At which pressure does NbC (rock salt) have a mean nearest-neighbour distance of 2.2133 Å, within 0.0008 Å? This is determined with PBEsol calculations in VASP. Runs are possible only at 0, 2.5, 5 and 7.5 GPa.

Starting at 0 GPa gives 2.2241 Å. Pressure usually brings the atoms closer together. As the value is too high, 2.5 GPa is the next setting to try. It gives 2.2184 Å. A straight-line estimate gives about 4.7 GPa. The nearest setting, 5 GPa, yields 2.2129 Å. This is close enough to 2.2133 Å. The search is complete.